Finding the pressure that sets the density of Cu3AsSe3S (R3m)

We look for the pressure that brings the density of Cu3AsSe3S (R3m) to 5.625 g/cm³. A deviation of 0.020 g/cm³ is allowed. The method is HSE12s, in the unnamed code. We can run the calculation at 0, 1, 2 and 4 GPa only.

The first run is at 0 GPa. It gives 5.311 g/cm³. So far the value is too low. Since pressure raises the density, we move to 1 GPa. The result is 5.394 g/cm³. A linear estimate from the last two runs gives about 3.8 GPa. The closest setting we can use is 4 GPa. The result is 5.613 g/cm³. The result is close enough to 5.625 g/cm³. The search ends after three runs.